Which of 11 films with (110) faces has a maximum atomic spin moment of 0.8 μB, within a tolerance of 0.1 μB? To answer this, the maximum atomic spin moment is computed for each candidate in turn with PBE in SIESTA. The crystal structures used in these calculations had previously been relaxed with PBEsol. The table below lists the density of states near the Fermi level of every candidate, taken from earlier calculations.

| candidate | crystal structure | film | DOS within 0.2 eV of the Fermi level (states/eV per atom) |
|---|---|---|---|
| VNiP(110) | half-Heusler | 9.5 Å | 1.1 |
| MnAu2(110) | I4/mmm | 11.8 Å | 0.4 |
| MnCoNiPt(110) | Pmm2 | 8.5 Å | 1.0 |
| NiAuPd2(110) | – | 8 Å, Au at the surface | 1.3 |
| MnNi(110) | CsCl type | 10.1 Å | 0.6 |
| FeCoNi(110) | I4mm | 8.7 Å | 1.1 |
| Ni(110) | fcc | 7.3 Å | 1.7 |
| FePt2Mo(110) | P4/mmm | 3.8 Å | 0.8 |
| InNi6Pd(110) | – | 8 Å, In at the surface | 1.5 |
| NiAg(110) | CsCl type | 8.5 Å | 1.4 |
| MnAlAu2(110) | Heusler | 8.9 Å | 0.4 |

Earlier results for films with (110) faces show that those with a higher density of states near the Fermi level mostly have a smaller maximum atomic spin moment, and this tendency guides the choice of candidates.

Starting with FePt2Mo(110), the calculated maximum atomic spin moment amounts to 3.1 μB.

The value lies above the target. The next candidate is therefore InNi6Pd(110), with a higher density of states near the Fermi level of 1.5 states/eV per atom, and its calculation yields 0.6 μB.

A linear estimate based on the last two calculations gives a density of states near the Fermi level of approximately 1.4 states/eV per atom. The search continues with NiAg(110), whose density of states near the Fermi level of 1.4 states/eV per atom is the nearest available, and obtains 0.5 μB.

The result for NiAg(110) moved away from the target, contrary to the rule of thumb, which shows that the density of states near the Fermi level does not determine the outcome alone. The search continues nonetheless. As the result is too low, NiAuPd2(110) is chosen next, its density of states near the Fermi level of 1.3 states/eV per atom being lower. It produces 0.8 μB.

The target is reached with NiAuPd2(110), at 0.8 μB, after four runs in total.